Using PBEsol in GPAW, I calculate the work function of 10 films with (010) faces that contain indium one by one until one comes to 3.1 eV, within 0.1 eV. The table below lists the mean nearest-neighbour distance of each candidate, taken from earlier calculations.

```
candidate,crystal structure,film,mean nearest-neighbour distance (Å)
In2WMoAs2(010),C2/m,8.3 Å,2.612
Ca2In(010),Pnma,10.6 Å,3.279
In2BiSb(010),P2_1/m,7.2 Å,3.092
In3SbP2(010),Imm2,6.5 Å,2.582
In2CdSn3(010),–,"10 Å, Cd at the surface",3.054
In8CuAu(010),C222,11.9 Å,2.728
InCoAuBi(010),Pmn2_1,14.2 Å,2.644
In2TlSn3(010),–,"10 Å, Tl at the surface",3.153
GaIn2BiSb2(010),Imm2,6.9 Å,2.766
Al2GaInTe3Se(010),Immm,5.8 Å,2.776
```

Earlier results for films with (010) faces that contain indium show that those with a larger mean nearest-neighbour distance mostly have a smaller work function. I use this to choose the next candidate.

I begin the search with In2BiSb(010) and obtain 4.1 eV. The result is above the target. I therefore choose Ca2In(010), with a larger mean nearest-neighbour distance of 3.279 Å, and get 3.1 eV. That fits 3.1 eV within the tolerance, and the search ends after two runs.